This section finds the pressure at which the lattice parameter a of ZnSnS2 (P-6m2) comes to 3.807 Å, within 0.002 Å, using calculations with rev-vdW-DF2 in VASP. Calculations are available only at 0, 0.5, 1 and 1.5 GPa.

Starting at 1.5 GPa, the result is 3.796 Å. So far the value is too low. It is known that pressure usually shortens the lattice parameters, and this points to 0.5 GPa as the next setting. The calculation there gives 3.821 Å.

On a straight line through the last two runs, the target falls at roughly 1.06 GPa. The next run is therefore at 1 GPa, which gives 3.808 Å. The result is within the tolerance, and with that the search is complete after three runs.